Search among crystals that contain indium for a target bulk modulus

SevenNet-0+D3(BJ) calculations in SevenNet 0.13.0 are run one candidate at a time to find which of 9 crystals that contain indium has a bulk modulus of 147 GPa, within 7 GPa.

For the candidates, earlier calculations provide the formation energy listed here.

| candidate | formation energy (eV/atom) |
|---|---|
| InTe (R3m) | -0.276 |
| LiInO2 (P4/nmm) | -1.717 |
| InSe (R3m) | -0.501 |
| Sc4InN5 (Immm) | -1.682 |
| In4BiSb3 (P-4m2) | 0.001 |
| Ga3InSe4 (P3m1) | -0.544 |
| AlGaIn2O6 (R-3) | -2.020 |
| In4SiGe3O14 (R-3m) | -1.874 |
| Ga2In2TeSe3 (P3m1) | -0.452 |

Earlier results for crystals that contain indium show that those with a higher formation energy mostly have a lower bulk modulus, and this guides the choice. For the first candidate, LiInO2, the result is 107 GPa. Too low. Next comes AlGaIn2O6, whose formation energy is lower at -2.020 eV/atom, and it gives 150 GPa. The search is complete, since this crystal's result is within the tolerance.